A wanted effective hole mass among crystals that contain sulfur

Which of 10 crystals that contain sulfur has an effective hole mass of 0.548 mₑ, within 0.020 mₑ? Candidates are calculated one by one with PBEsol in GPAW 26.7.0. For each candidate, earlier calculations have already given the minimum direct gap:

```json
[
  {"candidate": "GeSnSeS", "structure": "Pmc2_1", "minimum direct gap (eV)": 0.811},
  {"candidate": "CdZnS2", "structure": "R3m", "minimum direct gap (eV)": 1.260},
  {"candidate": "Zr3HfS8", "structure": "C2/c", "minimum direct gap (eV)": 0.821},
  {"candidate": "RbKS", "structure": "P4/nmm", "minimum direct gap (eV)": 2.180},
  {"candidate": "Na2CdSnS4", "structure": "I-42m", "minimum direct gap (eV)": 2.035},
  {"candidate": "Zn6Cd2TeSeS6", "structure": "Pm", "minimum direct gap (eV)": 0.552},
  {"candidate": "LiNbS3", "structure": "R-3", "minimum direct gap (eV)": 1.071},
  {"candidate": "MgAg2GeS4", "structure": "I-4", "minimum direct gap (eV)": 1.092},
  {"candidate": "Cu8SO3", "structure": "P-42m", "minimum direct gap (eV)": 0.680},
  {"candidate": "BeS2", "structure": "Cccm", "minimum direct gap (eV)": 0.929}
]
```

In earlier results on crystals that contain sulfur, minimum direct gaps and effective hole masses mostly rise together: a larger minimum direct gap, a larger effective hole mass. That guides the choice. Starting with Zn6Cd2TeSeS6 gives 0.302 mₑ. To bring the value up, the next candidate has a larger minimum direct gap: Zr3HfS8 (0.821 eV). It returns 0.306 mₑ. The last result is below the target, so the search moves to a larger minimum direct gap. MgAg2GeS4, with 1.092 eV, gives 0.546 mₑ. This is the crystal that was looked for.